B6P (R-3m): pressure needed for a given volume per atom

The pressure is sought at which the volume per atom of B6P (R-3m) comes to 8.330 Å³, to within 0.009 Å³. Runs use LDA with Quantum ESPRESSO. Calculations are available only at 0, 1.5, 3 and 4.5 GPa.

A first calculation at 0 GPa yields 8.498 Å³. The current result is too high, and pressure lowers the volume per atom. The search therefore moves to 1.5 GPa. This gives 8.438 Å³. A straight line through the last two runs reaches the target at about 4.2 GPa. The nearest available setting, 4.5 GPa, gives 8.325 Å³. This satisfies the tolerance. No more settings are tried.